In this part we want to find the pressure at which the Fermi velocity of CdPbSe2 (P4mm) reaches 5.631 ×10⁵ m/s, within 0.080 ×10⁵ m/s. To answer this we ran calculations with LDA in FLEUR. Before these calculations, the crystal structures had been relaxed with r2SCAN+rVV10. The calculations could be done at 0, 1, 2 and 4 GPa only.

The run at 2 GPa comes out at 4.899 ×10⁵ m/s. Since this is too low and we do not yet know which way the value changes, we also ran 0 GPa, which gives 5.901 ×10⁵ m/s.

From a straight line through the last two runs we expect the target at about 0.5 GPa. The nearest setting is 1 GPa, giving 5.595 ×10⁵ m/s. This is close enough to 5.631 ×10⁵ m/s, and we are done after three runs.